## Thickness of a film with (110) faces as a handle on the electron affinity of GaP (zinc blende)

At which thickness of a film with (110) faces does the electron affinity of GaP (zinc blende) reach 4.123 eV, to within 0.007 eV? We answer this with PBE calculations in the unnamed plane-wave code. Runs are possible only at the following settings: 3.9, 7.8, 11.7 and 15.6 Å.

Starting at 7.8 Å, we get 4.084 eV. The value is below the target. Since one run gives no direction, we try 3.9 Å next, which gives 3.699 eV. That moved away from the target. We go to the other side instead, to 11.7 Å, and get 4.123 eV. That is close enough to the target of 4.123 eV, and the search stops.